**A crystal with a set defect formation energy among barium interstitials**

Goal: find among 12 barium interstitials one with a defect formation energy of 4.21 eV within 0.30 eV. Candidates are calculated one after another using MACE-MPA-0 in MACE 0.3.16. Earlier calculations give the maximum shift of a host atom for every candidate. These values are listed here.

```
candidate	crystal structure	defect	max. shift of a host atom (Å)
Ba2IrO4	I4/mmm	Ba interstitial, cell of 36 atoms	0.68
KBa4Sb3O	I4/mcm	Ba interstitial, cell of 37 atoms	1.55
Ba2HfTiO6	Amm2	Ba interstitial, cell of 31 atoms	0.74
Ba2ZrSnO6	P4/mmm	Ba interstitial, cell of 31 atoms	0.73
BaLi2Si	Pmmn	Ba interstitial, cell of 33 atoms	1.62
Ba2ZnN2	I4/mmm	Ba interstitial, cell of 26 atoms	0.67
Ba2Sr7	P-3m1	Ba interstitial, cell of 37 atoms	1.66
BaZr2PbO6	I4mm	Ba interstitial, cell of 31 atoms	1.34
BaSr3	Fm-3m	Ba interstitial, cell of 33 atoms	1.67
BaTiO3	P4mm	Ba interstitial, cell of 31 atoms	1.19
Ba2ZrTiO6	Fm-3m	Ba interstitial, cell of 31 atoms	0.55
BaSrNb2O6	Fm-3m	Ba interstitial, cell of 31 atoms	1.57
```

For barium interstitials, earlier results link maximum shift of a host atom and defect formation energy. A larger maximum shift of a host atom mostly means a lower defect formation energy. The next candidate is chosen on that basis.

First: the Ba interstitial in BaLi2Si. Result: 1.44 eV. Too low. So the next pick has a smaller maximum shift of a host atom. The Ba interstitial in BaTiO3, with 1.19 Å, gives 8.07 eV. A straight line through the last two results puts the target at a maximum shift of a host atom of about 1.44 Å. The Ba interstitial in BaZr2PbO6 comes nearest among those left, at 1.34 Å. It gives 4.21 eV. The target was 4.21 eV. This crystal meets it. No further candidates are needed.